### Finding the pressure that gives ZnSnSb2 (I-42d) a chosen lattice parameter c

Goal of this search: a lattice parameter c of 12.50 Å for ZnSnSb2 (I-42d), with a tolerance of 0.02 Å. The setting varied is pressure. Calculations use r2SCAN in the unnamed plane-wave code. Each run must use one of the listed settings. These are 0, 1, 2 and 4 GPa.

The first run, at 0 GPa, gives 12.67 Å. Here the result is too high. It is known that pressure usually shortens the lattice parameters. Following this, we try 2 GPa. It yields 12.51 Å. That is close enough to 12.50 Å. The search stops after two runs.